Finding the pressure that gives Ga2O3 (R-3c) a chosen elastic constant C33

The target is an elastic constant C33 of 354 GPa for Ga2O3 (R-3c), within 2 GPa, and the variable to adjust is the pressure. Each run was a calculation with PBEsol in VASP 6.6.1. Because the available runs cover just 0, 3, 6 and 12 GPa, the question can only be answered to the resolution of these settings.

At 0 GPa, the first calculation gives 341 GPa. The first run used the setting at one end of the available range, and the value it gave was too low. This meant that only the settings on one side of it were left to try, so the next run used 6 GPa, which gave 366 GPa.

A linear estimate based on the last two runs gives about 3.1 GPa. The nearest available setting is 3 GPa, and there the result is 353 GPa. Since this is within the tolerance, the search stopped at this point, having taken three runs.

All the calculations mentioned so far are collected in the table below, in chronological order.

| pressure (GPa) | C33 (GPa) |
|---|---|
| 0 | 341 |
| 6 | 366 |
| 3 | 353 |